Target: a lattice parameter c of 6.742 Å for LiBC (P6_3/mmc), within 0.020 Å, set by pressure. Runs use PET-MAD-S 1.6 in UPET 0.3.1. The choice of setting is restricted to 0, 3, 6 and 12 GPa.

The first run, at 0 GPa, gives 6.949 Å. The current value is too high. It is known that pressure usually shortens the lattice parameters, so the search moves to 3 GPa and obtains 6.838 Å. A straight line through the last two runs reaches the target at about 5.6 GPa. The nearest available setting, 6 GPa, gives 6.743 Å. The result is within the tolerance, so the search stops here, after three runs.